Matching a target band gap across crystals that contain antimony

Among 13 crystals that contain antimony, we look for a band gap of 0.6 eV, within 0.1 eV. One candidate at a time, WC calculations in Quantum ESPRESSO 7.5 give the band gap. The crystal structures used here are relaxed beforehand with PBEsol. For each candidate we already know the mean atomic mass, as listed below.

```
candidate       structure  mean atomic mass (u)
InAlSb2               R3m                  96.3
Hg4Sb                R-3m                 184.8
AlSb          zinc blende                  74.4
WSbO4              I4_1/a                  61.6
Al2SbAs              P3m1                  62.7
Al5Sb3As2           I-4m2                  65.0
GaIn3Sb2As2          Fmm2                 100.9
CoCuSbAs             P3m1                  79.8
LaSb3O8                Cm                  52.7
GaSb             wurtzite                  95.7
B3SbO6                 C2                  25.0
NbFeSb       half-Heusler                  90.2
GaIn3Sb4             Amm2                 112.7
```

Earlier results for crystals that contain antimony show that those with a higher mean atomic mass mostly have a smaller band gap. We use this to guide the choice.

Our first calculation, for GaIn3Sb4, yields 0.0 eV.

Too low, so we pick NbFeSb, with a lower mean atomic mass of 90.2 u, and get 0.5 eV.

NbFeSb meets the target with 0.5 eV, after two runs.